My question here is which of 10 crystals that contain cadmium reaches a bulk modulus of 189 GPa, with a tolerance of 4 GPa. I answered it by calculating candidates one after another with MACE-MPA-0+D3(BJ) in MACE 0.3.16.

Earlier calculations provide the formation energy of every candidate, and I collect them here.

| candidate | formation energy (eV/atom) |
|---|---|
| CdS (wurtzite) | −0.68 |
| ZnAl4CdO8 (F-43m) | −2.73 |
| Sc2CdSnO6 (P-6m2) | −2.40 |
| MgCd4Te2Se3 (R3m) | −0.59 |
| CdSe (zinc blende) | −0.58 |
| Mg3Zn2CdO6 (P3m1) | −2.11 |
| Li2CdGeO4 (C222_1) | −1.93 |
| Be3Cd3Se5S (P3m1) | −0.60 |
| Cd4HgS5 (Cm) | −0.58 |
| Sc2CdSnO6 (P-3m1) | −2.48 |

For crystals that contain cadmium, previous results indicate that the bulk modulus is mostly lower when the formation energy is higher. This tells me which candidate to take next.

The search starts with Sc2CdSnO6 (P-6m2). Its bulk modulus is 138 GPa. As the value is too low, I went on to ZnAl4CdO8, whose formation energy of −2.73 eV/atom is lower. The calculation gives 188 GPa. I stop here, since this crystal meets the target of 189 GPa.